The biaxial strain in the (111) plane at which the mean nearest-neighbour distance of ScSe (rock salt) reaches 2.714 Å, within 0.001 Å, was sought by calculations at the r2SCAN level with VASP. The accessible settings are restricted to -4.5, -3, -1.5 and 0 %, and no runs are possible at any other value.

The first run, at 0 %, gave 2.735 Å.
So far the result is too high. It is known that stretching a crystal usually moves its atoms apart. Accordingly, -3 % is chosen as the next setting, and 2.715 Å is obtained.
The target of 2.714 Å is thus met within the tolerance, and the search is ended after two runs.